We search for the biaxial strain in the plane normal to [001] that sets the pressure of SnAu (NiAs type) to −3.6 GPa within 0.2 GPa. Each run uses PBEsol in the unnamed code. Calculations are available only at -0.4, +0.34, +0.82 and +4.28 %.

We start at −0.4 %. This gives 0.4 GPa. The current result is too high. It is known that stretching a crystal lowers the pressure in it. This points to +0.34 %, which yields −0.3 GPa. The last two runs define a straight line. This line meets the target at about +3.83 %. We use +4.28 %, the nearest available setting, and obtain −3.6 GPa. This is within the tolerance, so no further run is needed.